Goal for HfS2 (single layer): find the share of S replaced by Se at which its mean nearest-neighbour distance reaches 2.5941 Å, within 0.0070 Å. We calculate this with MACE-MPA-0+D3(BJ) in MACE 0.3.16. The available settings are limited to 0, 12.5, 62.5, 75 and 100 %, and the answer must be sought among these.

Run 1 at 0 % gives 2.5403 Å. First run was at the edge of the available settings, and the value fell short. That leaves only settings on one side to try. Running 12.5 % next: 2.5490 Å. The linear estimate says about 77 %. We ran the nearest available setting, 75 %, and got 2.6187 Å. Going by a linear estimate, about 53 %. The nearest setting is 62.5 %, giving 2.5919 Å. This falls within the tolerance of the target, and the search ends after four runs.